# Adjusting biaxial strain in the (0001) plane to reach a target density for Ti6AlSiC4 (P-6m2)

Using PET-OMAD-S in UPET 0.3.1, I search for the biaxial strain in the (0001) plane that gives Ti6AlSiC4 (P-6m2) a density of 4.40 g/cm³, with a tolerance of 0.01 g/cm³. Runs are possible at 0, +1, +2 and +3 %, and at no settings outside this list.

The first run, at 0 %, gives 4.47 g/cm³. The value so far is too high. Since stretching a crystal usually lowers its density, I moved to +2 %, which gave 4.35 g/cm³.

Drawing a straight line through the last two points, I expect the target at about +1.2 %. The run at +1 %, the nearest setting, gives 4.41 g/cm³. This result is close enough to the target of 4.40 g/cm³, and I end the search after three runs.